Locating a crystal of specified maximum gap near the Fermi level among point defects in crystals that contain sulfur

Candidates are drawn from 14 point defects in crystals that contain sulfur, and for each in turn the maximum gap near the Fermi level is calculated with PBE+D3(BJ) in GPAW. The aim is a value of 0.60 eV, within 0.05 eV.

The following table gives, for each candidate, the distance to the site's neighbours as found in earlier calculations.

```
candidate,crystal structure,defect,mean distance to neighbours (Å)
Hf2SeS3,P3m1,"P-doped, cell of 24 atoms",2.57
SbSBr,Pnma,"Se-doped, cell of 24 atoms",2.72
WMoTe2S2,P3m1,"Se-doped, cell of 24 atoms",2.54
GaS,P6_3/mmc,"Ge-doped, −2.25% biaxial strain in the (0001) plane, cell of 32 atoms",2.42
BPS4,I222,25% Ge,2.22
WSeS,P-3m1,12.5% P,2.43
W2SeS3,P3m1,"As-doped, cell of 24 atoms",2.55
WMoSeS3,P3m1,16.7% Bi,2.90
HfSeS,P3m1,"Bi-doped, cell of 45 atoms",2.86
ZrHfS4,P2/m,"Sb-doped, cell of 24 atoms",2.60
SnS2,P6_3mc,6.25% As,2.73
Sn3Se5S,P3m1,"Cl-doped, cell of 36 atoms",2.80
W3Se2S4,P3m1,"Br-doped, cell of 36 atoms",2.64
Ga4Te2SeS,P3m1,6.25% Sn,2.76
```

For point defects in crystals that contain sulfur, earlier calculations indicate that the maximum gap near the Fermi level is mostly smaller where the distance to the site's neighbours is larger. The selection of candidates follows this trend.

1. The first calculation, for Bi-doped HfSeS, yields 0.30 eV.
2. The value lies below the target, so SnS2 with 6.25% As, whose distance to the site's neighbours of 2.73 Å is smaller, is calculated next, giving 0.40 eV.
3. Linear estimation from the last two results points to a distance to the site's neighbours near 2.47 Å. WSeS with 12.5% P, whose distance to the site's neighbours is 2.43 Å, is the closest left, and it gives 0.61 eV.

As the value meets the target of 0.60 eV within the tolerance, the search ends with this crystal.